## Selection of a crystal with a prescribed effective electron mass from crystals that contain oxygen

This entry documents a search among 11 crystals that contain oxygen for an effective electron mass of 0.466 mₑ (tolerance 0.010 mₑ), evaluating candidates individually with vdW-DF-cx in SIESTA. Prior to these calculations, all structures had been relaxed using PBEsol. The table below lists, for each candidate, the minimum direct gap obtained in earlier calculations.

```
candidate   structure  minimum direct gap (eV)
Ca2TiSnO6      P4/mmm                    2.507
BaSrTi2O6          Pm                    2.357
Li4PbO4          Cmcm                    1.569
Ba2SrZr3O9       Pmm2                    3.416
Si2SnO6            C2                    3.569
KBiO2            P4mm                    1.187
BaSn3Pb2O9     P4/mmm                    1.354
SiGeO4           C2/m                    2.781
Li4ZrO4          Cmcm                    4.724
InPO4          P3_121                    3.241
ScZnAlO4          R3m                    3.404
```

For crystals that contain oxygen, earlier results indicate that minimum direct gap and effective electron mass mostly rise together. Candidates with a larger minimum direct gap are therefore expected to have a larger effective electron mass. The first calculation, for KBiO2, yields 0.378 mₑ. Too low, so the search moves to a larger minimum direct gap. Li4PbO4, with 1.569 eV, gives 0.471 mₑ. This crystal is the one that was sought, and the search ends here.